Calculations with HSE06@PBE in GPAW 26.7.0 are used to search 10 films that contain tellurium for an electron affinity of 4.113 eV, within 0.030 eV. One candidate is calculated at a time. Prior to these calculations, all structures were relaxed with PBE.

Earlier calculations provide the band gap for each candidate. These values are given in the following table.

```
candidate,crystal structure,film,band gap (eV)
ZnCdTe2(11-20),P3m1,6.8 Å,2.580
Ge5Te4S(010),Cm,4.2 Å,1.235
TeO2(001),P2_12_12_1,17.6 Å,4.192
Pb3Te2Se(10-10),P-3m1,3.9 Å,0.589
As2Te3(100),C2/m,7.0 Å,0.949
Cd2TeS(11-20),–,"8 Å, Te at the surface",2.555
ZnCd3Te2Se2(010),Cm,8.9 Å,2.091
GeSnTeS(11-20),R3m,6.3 Å,1.011
SrPbTe2(11-20),R-3m,7.1 Å,1.083
Na2Te(110),antifluorite,12.9 Å,2.668
```

Among films that contain tellurium, a larger band gap has in earlier results mostly gone with a smaller electron affinity. The choice of candidates is guided accordingly.

1. The initial candidate is TeO2(001), which gives 3.628 eV.
2. With the result too low, a candidate with a smaller band gap is selected, namely Na2Te(110) at 2.668 eV. It yields 2.483 eV.
3. Against the expected tendency, Na2Te(110) gives a result further from the target. The band gap evidently does not determine the outcome on its own, and the search proceeds. To raise the result, the next crystal has a smaller band gap: As2Te3(100), at 0.949 eV. Its calculation gives 4.131 eV.

This crystal matches the target of 4.113 eV within the tolerance. The search ends after three runs.